Task: search 11 crystals of space group Cmmm that contain oxygen for a transverse speed of sound of 3.406 km/s within 0.070 km/s, running MACE-MPA-0 in MACE for one candidate at a time. Below, mean nearest-neighbour distance for each candidate, taken from earlier calculations.

| candidate | mean nearest-neighbour distance (Å) |
|---|---|
| MgNb2O6 | 1.9789 |
| Na7InO4 | 2.3360 |
| TaVO4 | 2.0017 |
| NaSrTa2O6 | 2.1580 |
| ScSbO4 | 2.0200 |
| ScTaO4 | 2.0135 |
| ScAsO4 | 1.8950 |
| TaSeO | 2.2387 |
| ScPO4 | 1.7673 |
| HfSnO4 | 2.0931 |
| MgZnO2 | 1.9680 |

Earlier results for crystals of space group Cmmm that contain oxygen show mean nearest-neighbour distance and transverse speed of sound mostly moving in opposite directions: a larger mean nearest-neighbour distance, a lower transverse speed of sound. The next candidate is chosen accordingly.

The first candidate is MgNb2O6, with a transverse speed of sound of 3.991 km/s. This is too high, so a crystal with a larger mean nearest-neighbour distance comes next: HfSnO4, with a mean nearest-neighbour distance of 2.0931 Å. It gives 3.432 km/s. This is the crystal sought, found after two runs.